**Finding the pressure at which LaTaSi2O8 (I-4m2) reaches a target lattice parameter c**

This search varies the pressure for LaTaSi2O8 (I-4m2) until its lattice parameter c comes within 0.002 Å of 5.996 Å. Each run uses PBE in CP2K 2026.2. Runs are possible only at 0, 2.5, 5 and 7.5 GPa.

We start at 0 GPa and get 6.026 Å. The value so far is too high. Since pressure usually shortens the lattice parameters, the next run uses 2.5 GPa. It gives 6.011 Å.

By a straight line through the two latest runs, the target falls at about 5.0 GPa. The closest setting, 5 GPa, yields 5.996 Å. The result is close enough to the target of 5.996 Å. The search stops here.